Goal: find the pressure that gives Au5HCl4 (I4/mmm) a density of 8.86 g/cm³, to within 0.06 g/cm³. Method: rVV10 in the unnamed plane-wave code. Only 0, 1.5, 3 and 4.5 GPa can be used as settings.

The search begins at 0 GPa, where the value is 7.69 g/cm³.

The current result is too low. We know that pressure raises the density. So we move to 1.5 GPa. The result there is 8.19 g/cm³.

The linear estimate from the last two runs is about 3.5 GPa. We take 3 GPa, the closest available setting. The result is 8.56 g/cm³.

From the last two runs, a linear estimate gives about 4.2 GPa. The closest setting we can use is 4.5 GPa. This gives 8.86 g/cm³.

Close enough. The search stops after four runs.